The target is an ionisation energy of 8.050 eV, with a tolerance of 0.100 eV, among 15 films that contain titanium. Each candidate is calculated in turn with PBEsol in VASP 6.6.1. Before these calculations, the crystal structures had been relaxed with PBE.

Earlier calculations give the band gap for every candidate, as listed here.

\begin{tabular}{lrrr}
\hline
candidate & crystal structure & film & band gap (eV) \\
\hline
HfTiO4(100) & Pmn2\_1 & 5.9 Å & 4.1 \\
Sr2HfTiO6(100) & I4/m & 11.3 Å & 2.9 \\
TiSiO4(100) & Cmmm & 15.7 Å & 0.9 \\
HfTiS4(010) & Pc & 17.9 Å & 0.4 \\
KTiS2(11-20) & R-3m & 3.7 Å & 0.2 \\
Ti3S2O4(001) & – & 7 Å, S at the surface & 1.1 \\
TiCu4S4(001) & I-42m & 21.4 Å & 0.9 \\
Mg2Ti3O8(100) & C2/m & 14.6 Å & 2.6 \\
KLaTi2O6(100) & I-42m & 11.1 Å & 2.3 \\
ZrTiO4(100) & C2/m & 15.4 Å & 1.9 \\
RbNaTiF6(110) & F-43m & 12.0 Å & 4.3 \\
Ti3Se2O4(001) & – & 7 Å, Se at the surface & 0.6 \\
TiO2(010) & Pbca & 4.6 Å & 3.3 \\
CaTiTeO2(11-20) & P3m1 & 5.5 Å & 0.8 \\
TiS2(110) & Pca2\_1 & 12.7 Å & 0.5 \\
\hline
\end{tabular}

Within films that contain titanium, earlier results point to a higher ionisation energy for those with a larger band gap, in most cases. This serves as a guide in the search. For TiS2(110), the first candidate, the result is 5.512 eV. Since the value is below the target, a candidate with a larger band gap is chosen: TiO2(010), at 3.3 eV. Its result is 8.100 eV. This crystal is the one that was looked for, found after two runs.